The aim is to find the biaxial strain in the (0001) plane at which Na3LiS4 (P3m1) has a band gap of 1.01 eV, to within 0.01 eV. Calculations were carried out with LDA in VASP. Results can be obtained at -2, -1, 0, +1 and +2 %, but not at intermediate or further settings.

Starting at 0 %, the calculation returns 1.11 eV. As the value exceeds the target and the direction is not yet known, the next run is placed at −2 %. It gives 0.98 eV. As −2 % and 0 % enclose the target, the search continues at −1 %, where the value is 1.05 eV. The results for −2 % and −1 %, which are neighbours among the available settings, lie on opposite sides of 1.01 eV, and neither is within the tolerance. The closest result is that of −2 %, namely 0.98 eV. Drawing a straight line between the two results, the target is met at about −1.6 %.